At what biaxial strain in the (0001) plane does the band gap of MoS2 (P6_3/mmc) reach 1.21 eV, within 0.01 eV? Calculations with GLLB-SC in GPAW answer this question. The structures used here come from an earlier relaxation with PBE+D3(BJ). Runs are possible at -2, -1, 0, +1 and +2 % and at no other setting.

The search starts at −1 %, where the value is 1.24 eV. The first result is too high. A second run at −2 % is needed to see the trend, and it gives 1.28 eV. The last two runs define a straight line. It meets the target at roughly −0.2 %, so the next run is at 0 %. The value is 1.21 eV. The result falls within the tolerance around the target. The search is complete after three runs.